Exercise: search 9 crystals of space group P6_3/mmc for a longitudinal speed of sound of 2.326 km/s. The tolerance is 0.200 km/s. We calculate one candidate at a time with MACE-MPA-0 in MACE 0.3.16. Before starting, we collect the mean nearest-neighbour distance of each candidate. These results come from earlier calculations and appear in the table below.

```
candidate	mean nearest-neighbour distance (Å)
ScHfSi	2.78
ZrMoN2	2.21
Hf3AlC2	2.38
SrSnPb	3.15
CsTaCl3	2.75
YScO3	2.12
ScInO3	2.10
Zr2RuC	2.43
RbBiTe2	3.32
```

For crystals of space group P6_3/mmc, earlier results link the mean nearest-neighbour distance to the longitudinal speed of sound. A larger mean nearest-neighbour distance mostly comes with a lower longitudinal speed of sound. The search follows this trend.

1. The search begins with YScO3, which gives 7.195 km/s.
2. The last result lies above the target. We pick SrSnPb, since its mean nearest-neighbour distance of 3.15 Å is larger. Its result is 2.631 km/s.
3. The linear estimate gives a mean nearest-neighbour distance of 3.22 Å. The best match left is RbBiTe2, at 3.32 Å. The calculation gives 2.513 km/s.

The tolerance is met. We have found the crystal after three runs.